Mean nearest-neighbour distance of Ga5InAs6 (P3m1) as a function of strain along [0001] under uniaxial stress

The runs below seek the strain along [0001] under uniaxial stress at which Ga5InAs6 (P3m1) has a mean nearest-neighbour distance of 2.4755 Å, within 0.0020 Å. All of them were carried out with PBE+D3(BJ) in GPAW. Runs can be carried out at -3, -2, -1 and 0 % and at no other settings.

The initial run is made at 0 % and gives 2.4867 Å. The result up to here was too high. Given that stretching a crystal usually moves its atoms apart, the appropriate next setting was -2 %, and it gave 2.4635 Å. Drawing a straight line through the two most recent results puts the target at about -1.0 %. The closest setting that can be used is -1 %, which gives 2.4746 Å. As this lies within the tolerance of the target, the search ended at this point.